Target mean nearest-neighbour distance for Si (diamond): a search over share of Si replaced by Sn

At which share of Si replaced by Sn does the mean nearest-neighbour distance of Si (diamond) reach 2.599 Å, within 0.020 Å? I answer this with PET-MAD-S 1.6 calculations in UPET 0.3.1. The settings I can compute are limited to 0, 37.5, 50, 75 and 100 %.

Run one, at 100 %: 2.850 Å. My first run used the setting at one end of the range, and its result came out too high. That leaves only settings on one side, so I ran 50 % next, which gives 2.611 Å. The value is close enough to 2.599 Å, so I end the search after two runs.